The question considered here is which share of S replaced by As gives KYS2 (R-3m) a lattice parameter c of 22.28 Å, to within 0.10 Å. It is answered with MACE-MPA-0+D3(BJ) calculations carried out in MACE 0.3.16. The set of settings at which calculations were possible is limited to 0, 7.14, 12.5 and 25 %.

The first calculation, at 0 %, gives 21.71 Å.

A value that is too low at an extreme setting leaves only one direction open. Accordingly, 7.14 % was examined next, and it gave 21.80 Å.

Although the previous step brought the value closer to the target, it did not go far enough. The next run is made further on, at 12.5 %, and yields 21.90 Å.

The last step moved the value in the right direction but not far enough, so the next calculation goes further, to 25 %. It gives 22.50 Å.

No available setting meets the target. The target of 22.28 Å lies between the results for the neighbouring settings 12.5 % and 25 %, yet neither result falls within the tolerance. The closer of the two is 25 %, with 22.50 Å. Linear interpolation between them reaches the target at approximately 20.4 %.